## Tuning the basal-plane Drude plasma energy of Lu (hcp) by strain along [0001] under uniaxial stress

At which strain along [0001] under uniaxial stress does the basal-plane Drude plasma energy of Lu (hcp) reach 3.63 eV, within 0.01 eV? Calculations with PBEsol in the unnamed code answer the question. Calculations are available only at -2, -1, 0, +1 and +2 %.

A first run at 0 % yields 3.73 eV.
As the value exceeds the target and the direction is not yet known, the next run is at -1 %. It gives 3.78 eV.
On a straight line through the last two runs, the target falls at roughly +2.0 %. The next run is therefore at +2 %, which gives 3.63 eV.
That is close enough to the target of 3.63 eV, and the search stops here.